Which pressure gives GaInN2 (P3m1) a minimum direct gap of 1.05 eV, within 0.01 eV? To find out, we calculate the minimum direct gap with G0W0@PBE in VASP 6.6.1 at several settings. The atomic positions and cell shapes come from an earlier relaxation with PBE. We can carry out runs at 0, 2, 4, 6 and 8 GPa and at no other settings.

Starting at 0 GPa, we find 0.79 eV. An extreme setting was used first, and it produced a value below what we want. The search can only go one way from there. The next run, with 4 GPa, gives 0.93 eV. A linear estimate from the last two runs puts the target near 7.4 GPa. The nearest setting we can use is 8 GPa, and it gives 1.05 eV. The search is finished, since this value is close enough to 1.05 eV. It took three runs.